The task is to pick from 13 crystals with the rock-salt structure the one whose density comes within 0.40 g/cm³ of 14.09 g/cm³. Calculations with PBEsol+D3(BJ) in GPAW are run for one candidate at a time.

We begin with the mean atomic mass, already known for each candidate and collected in the table.

| candidate | mean atomic mass (u) |
|---|---|
| MgS | 28 |
| NiO | 37 |
| KF | 29 |
| NaCl | 29 |
| HfC | 95 |
| AgCl | 72 |
| NaF | 21 |
| HfN | 96 |
| KBr | 60 |
| KCl | 37 |
| KI | 83 |
| MnS | 43 |
| CdO | 64 |

Among crystals with the rock-salt structure, earlier results show that a higher mean atomic mass mostly goes with a higher density. This trend helps us decide which candidate to try next.

Beginning with NaF, we find 2.97 g/cm³.

That falls short, so we pick a candidate with a higher mean atomic mass, namely HfC (95 u), which yields 13.12 g/cm³.

Since the result is too low, we choose HfN, whose mean atomic mass of 96 u is higher. The calculation gives 14.27 g/cm³.

So the answer is HfN, with 14.27 g/cm³, found after three runs.